### Search over biaxial strain in the (100) plane for a chosen density of InCuTe2 (I-42d)

The task is to find the biaxial strain in the (100) plane at which InCuTe2 (I-42d) has a density of 6.117 g/cm³, to within 0.005 g/cm³. I use PBEsol in VASP 6.6.1 for the runs. The workflow only runs at a fixed set of settings, so I can choose among -0.75, 0, +0.75 and +1.5 % and no other values.

Starting at +0.75 %, I get 6.045 g/cm³. The value so far is too low. Since stretching a crystal usually lowers its density, I moved to −0.75 %, which gave 6.115 g/cm³. The value is within the tolerance, which completes the search in two runs.